# Search among films that contain gallium for a target band gap

Among 9 films that contain gallium, we looked for a band gap of 0.821 eV to within 0.080 eV, calculating one candidate at a time with PBE in VASP. Earlier calculations had given the mean nearest-neighbour distance for every candidate, as shown in the following table.

| candidate | crystal structure | film | mean nearest-neighbour distance (Å) |
|---|---|---|---|
| GaHg(001) | P2_13 | 11.4 Å | 2.77 |
| AlGa2P2N(100) | Imm2 | 7.3 Å | 2.13 |
| Ga3As2P(010) | Imm2 | 18.0 Å | 2.42 |
| AlGa2As2N(100) | I-4m2 | 3.8 Å | 2.17 |
| AlGaAsN(11-20) | R3m | 3.5 Å | 1.98 |
| TiGaSb(100) | Fdd2 | 6.7 Å | 2.70 |
| Al2Ga3InN6(100) | – | 10 Å, In at the surface | 1.91 |
| Al3Ga2As2P3(100) | Imm2 | 4.0 Å | 2.33 |
| Ga2SbP(11-20) | R-3m | 5.6 Å | 2.58 |

Among films that contain gallium, a larger mean nearest-neighbour distance had mostly gone with a smaller band gap in earlier results, and we chose candidates accordingly. First calculated was GaHg(001), with a band gap of 0.000 eV. Too low. The next candidate, Ga3As2P(010), had a smaller mean nearest-neighbour distance of 2.42 Å and came out at 0.949 eV. Since the result was too high, we chose Ga2SbP(11-20), with a larger mean nearest-neighbour distance (2.58 Å). Its result was 0.000 eV. The search was closed after three runs without finding a suitable crystal. To reach 0.821 eV, the mean nearest-neighbour distance would have had to lie between 2.42 Å and 2.58 Å, going by the rule and the results obtained. The untried candidates all fell outside this range. The closest value recorded was 0.949 eV, for Ga3As2P(010).